A crystal with the wanted density among crystals of space group C2/m

To find a density of 3.1 g/cm³ within 0.4 g/cm³ among 13 crystals of space group C2/m, we calculated the candidates one at a time with PW91 in SIESTA. Here is the mean atomic mass of every candidate, known beforehand:

| candidate | mean atomic mass (u) |
|---|---|
| Ba2LaTaO6 | 69.05 |
| AlRuSb2O6 | 46.76 |
| BaMoP2O8 | 35.27 |
| In2Si2O7 | 36.16 |
| Ta2Cl | 132.45 |
| Ni2Cu5 | 62.16 |
| BaMoAs2O8 | 42.59 |
| Si2Ge | 42.93 |
| ZrNb5C6 | 52.32 |
| Sc2Si2O7 | 23.46 |
| Cd2SeS | 83.96 |
| V2Cd2O7 | 39.88 |
| AgPt2Ir | 172.56 |

For crystals of space group C2/m, earlier results point to a rule: a higher mean atomic mass usually means a higher density. That guides the choice of candidates.

First up is BaMoP2O8. Its density comes out at 4.0 g/cm³. That is too high, so next comes a crystal with a lower mean atomic mass: Sc2Si2O7, at 23.46 u. It gives 3.3 g/cm³. That matches the target of 3.1 g/cm³, so the search ends here.